Which of 14 crystals that contain carbon has an elastic constant C11 of 143 GPa, within 20 GPa? We answer this by calculating the elastic constant C11 of one candidate after another with PBEsol in the unnamed plane-wave code.

For each candidate, the formation energy from earlier calculations is given below.

| candidate | structure | formation energy (eV/atom) |
|---|---|---|
| TiWC | P3m1 | -0.524 |
| LiCSN | R3m | -0.336 |
| CsTi2PC | P4mm | -0.439 |
| HfTa2SiC4 | P3m1 | -0.007 |
| TiWC | I-4m2 | -0.424 |
| Hf3TaC4 | Pm-3m | -0.945 |
| Ta3SiC2 | P6_3/mmc | -0.617 |
| Zr2RuC | P6_3/mmc | -0.505 |
| KTi2PC | P4mm | -0.438 |
| VWPC | R3m | -0.388 |
| TaMoCO | P3m1 | -0.851 |
| Si2Ge3C | P3m1 | 0.399 |
| Nb2PbC | P6_3/mmc | -0.370 |
| NbAlCO | P3m1 | -0.881 |

The choice of candidates follows a trend from earlier results for crystals that contain carbon: a higher formation energy mostly comes with a lower elastic constant C11. As the first candidate, Hf3TaC4 has an elastic constant C11 of 603 GPa. The value is too high. We therefore turn to HfTa2SiC4, whose formation energy is higher at -0.007 eV/atom, and obtain 306 GPa. To lower the result, we select Si2Ge3C, with a higher formation energy of 0.399 eV/atom. Its value is 134 GPa. This crystal meets the target, and no further candidates are examined.